The question was at which pressure the lattice parameter c of HfNb4C2N3 (R3m) reached 38.4376 Å, within 0.0300 Å. We answered it with PBEsol calculations in VASP. The available settings were 0, 4, 8 and 16 GPa. No others could be used.

At 0 GPa, the first run gave 38.5137 Å.
Pressure usually shortens the lattice parameters. The value so far was too high, so this fixed the side to search. We ran 8 GPa and obtained 38.1961 Å.
One result at 0 GPa was on one side and one at 8 GPa on the other. We ran at 4 GPa, between them, and got 38.3490 Å.
The search ended without a match. 0 GPa and 4 GPa sat next to each other, and the target of 38.4376 Å lay between their results. Both missed the tolerance. 0 GPa was closer and gave 38.5137 Å. Straight-line interpolation placed the target near 1.8 GPa.

All runs described above are collected here, in the order in which they were done.

\begin{tabular}{lr}
\hline
pressure (GPa) & c (Å) \\
\hline
0 & 38.5137 \\
8 & 38.1961 \\
4 & 38.3490 \\
\hline
\end{tabular}